The task is to find a crystal with an electron affinity of 1.325 eV, within 0.100 eV. There are 13 films with (001) faces to choose from. We calculate them one by one with r2SCAN in VASP. We did not relax the structures again. They had been relaxed with PBEsol before. Earlier calculations give the band gap of each candidate. The table below lists them.

| candidate | crystal structure | film | band gap (eV) |
|---|---|---|---|
| KCl(001) | rock salt | 9.4 Å | 5.8 |
| BaS2(001) | Cmcm | 15.0 Å | 1.2 |
| CsBr(001) | rock salt | 3.6 Å | 4.9 |
| CaSe(001) | rock salt | 5.9 Å | 2.9 |
| LiGaO2(001) | I4_1/amd | 4.3 Å | 1.5 |
| CaCl2(001) | – | 10 Å, Ca at the surface | 5.8 |
| Hf2Sn3O10(001) | – | 8 Å, Hf at the surface | 2.3 |
| PbTe(001) | rock salt | 9.7 Å | 1.0 |
| Si3Ge2(001) | C2/m | 16.0 Å, H-capped | 1.2 |
| AlN(001) | rock salt | 10.1 Å | 3.8 |
| MgF2(001) | rutile | 10.7 Å | 6.9 |
| AlHO2(001) | Pa-3 | 11.9 Å | 5.0 |
| TaNO(001) | C2/m | 19.2 Å | 2.0 |

The band gap helps us here. In earlier results for films with (001) faces, crystals with a larger band gap mostly had a smaller electron affinity. We start with AlHO2(001). The result is 2.291 eV. The result is too high. A crystal with a larger band gap should help. We choose MgF2(001), at 6.9 eV, and get 1.323 eV. The result is close enough to 1.325 eV, and the search stops here.